Among 9 crystals of three elements, the question is which has a formation energy of -0.67 eV/atom, within 0.08 eV/atom. To answer it, candidates are calculated in turn with PBEsol in GPAW. The table below lists the mean nearest-neighbour distance of each candidate, taken from earlier calculations.

```
candidate          mean nearest-neighbour distance (Å)
LaMn4Zn8 (I4/mmm)                               2.6100
MgZnO2 (Cm)                                     1.9685
HfTiO4 (P4/mmm)                                 2.1172
Ti2AlB (P6_3/mmc)                               2.3560
SrGeS3 (R3m)                                    2.6686
TiCoGe (P-62m)                                  2.4404
TiCo2Ir (P4/mmm)                                2.5747
Ga2CS (R3m)                                     2.0861
In3NiAu2 (P3m1)                                 2.6797
```

To choose among the candidates, we use what earlier results for crystals of three elements show: a larger mean nearest-neighbour distance mostly comes with a higher formation energy. The first calculation, for TiCo2Ir, gives a formation energy of -0.45 eV/atom. That is too high, so the next candidate has a smaller mean nearest-neighbour distance: TiCoGe, with 2.4404 Å. It gives -0.67 eV/atom. This crystal is the one that was looked for, so the search ends here.